At which biaxial strain in the (0001) plane does the strain normal to the plane of TaNbS4 (P-3m1) reach -0.274 %? We allow a tolerance of 0.060 % and find the answer with r2SCAN+D3(BJ) calculations in the unnamed plane-wave code. We cannot choose any setting we like here. The only ones we can run are -2, -1, +1 and +2 %.

Our first calculation is at +2 %, and the result is -0.610 %. At this point the result is too low. Here a basic fact helps us: a crystal that is stretched in a plane usually gets thinner across it. Following it, we choose -1 % for the next run and obtain 0.257 %.

The last two runs define a straight line, and that line reaches the target near +0.8 %. The closest setting on offer is +1 %. It gives -0.279 %. That result lies within the tolerance, and we can stop here. The search took three runs.

To keep track of the steps, all runs are collected here in the order they were carried out.

\begin{tabular}{lr}
\hline
strain (\%) & normal strain (\%) \\
\hline
2 & -0.610 \\
-1 & 0.257 \\
1 & -0.279 \\
\hline
\end{tabular}